## Biaxial strain in the (100) plane needed for a chosen minimum direct gap in SiGe3O8 (P2/m)

The aim here is to find the biaxial strain in the (100) plane at which SiGe3O8 (P2/m) has a minimum direct gap of 4.31 eV, give or take 0.04 eV. Each run uses G0W0@PBE in VASP. Structure relaxation was done separately, with r2SCAN, ahead of the calculations reported here. The available settings are limited to -1, 0, +1 and +2 %.

We start at 0 %, which gives 4.63 eV. The value is too high so far. One run is not enough to tell which direction helps, so we try +1 % next, which gives 4.40 eV. That moved in the right direction, though not far enough. Going on to +2 % gives 4.18 eV. None of the available settings works. Results for +1 % and +2 % lie on either side of 4.31 eV, and there is no setting in between. Of the two, +1 % is closer at 4.40 eV, and a straight-line estimate reaches 4.31 eV at about +1.4 %.